The aim is to find the biaxial strain in the (001) plane that brings the volume per atom of AuPdSn8 (C222) to 23.9 Å³, within 0.1 Å³. Each run is a PBEsol calculation in the unnamed plane-wave code. For reference, the available settings are -1, 0, +1 and +2 %, and no others.

We begin at 0 %, which gives 24.2 Å³.

So far the result is too high, and stretching a crystal usually gives it more volume. The search therefore continues with −1 %, and the value becomes 23.9 Å³. That is close enough to the target of 23.9 Å³, and the search stops here.